Target: a mean nearest-neighbour distance of 3.248 Å for YMg (CsCl type), within 0.001 Å. The setting to vary is the strain along [110] under uniaxial stress. All runs use MEAM in LAMMPS. Only 0, +0.8, +1.6 and +2.4 % can be used. Other settings are not available for runs.

A first calculation at 0 % gives 3.257 Å.

The first run used the setting at one end of the range. Its value was too high. Only settings on one side remain. The next run uses +1.6 %. It gives 3.248 Å.

The target is met at +1.6 %, with 3.248 Å. In all, two runs were made.